At which biaxial strain in the (001) plane does the strain normal to the plane of Si (diamond) reach -0.75 %, within 0.08 %? PBEsol calculations in GPAW 26.7.0 answer this. You can run the calculation at -1, -0.5, +0.5 and +1 %, but at no other setting.

We start at -0.5 % and obtain 0.40 %.

So far the result is too high, and a crystal that is stretched in a plane usually gets thinner across it. The search therefore moves to +0.5 % and obtains -0.40 %.

A linear estimate based on the last two runs gives about +0.94 %. The closest setting available is +1 %, with -0.80 %.

That meets the target -0.75 % within the tolerance. Search complete after three runs.